# Finding the thickness of a hydrogen-capped film with (10-10) faces at which C (P6_3/mmc) reaches a target electron affinity

The question is at which thickness of a hydrogen-capped film with (10-10) faces the electron affinity of C (P6_3/mmc) reaches 0.720 eV, within 0.010 eV. This can be answered with calculations using vdW-DF in SIESTA. For the structures themselves, a relaxation with PBE was done first, and these calculations start from it. Only the following settings can be run: 4.4, 8.7, 13.1 and 17.4 Å.

The first calculation is at 17.4 Å and yields 0.428 eV. The first run used a setting at one end of the range, and its value came out too low. That leaves only the settings on one side, so the next run uses 8.7 Å. It gives 0.470 eV. The change was in the right direction, only too small. Continuing to 4.4 Å gives 0.716 eV. That falls within the tolerance around the target, which ends the search.